The aim is a density of 7.25 g/cm³ for ZnNiSe2 (R-3m), with a tolerance of 0.01 g/cm³. The required biaxial strain in the (0001) plane is located by a series of PBEsol calculations in GPAW. The settings considered here are restricted to -2.4, -1.6, -0.8 and 0 %.

The first run, at 0 %, yields 7.11 g/cm³. It is known that stretching a crystal usually lowers its density. With the current value too low, the calculation was therefore repeated at -1.6 %, which yielded 7.22 g/cm³. A linear estimate from the last two runs places the target near -2.04 %. The closest setting available is -2.4 %, and it yields 7.27 g/cm³. Between the neighbouring settings -2.4 % and -1.6 %, the computed values pass the target of 7.25 g/cm³, but neither is within the tolerance. The smallest deviation is found for -2.4 %, at 7.27 g/cm³. Interpolating linearly between the two gives an estimate of about -2.08 % for the target.

A complete list of the runs, arranged chronologically, is given in the following table.

\begin{tabular}{lr}
\hline
strain (\%) & density (g/cm³) \\
\hline
0 & 7.11 \\
-1.6 & 7.22 \\
-2.4 & 7.27 \\
\hline
\end{tabular}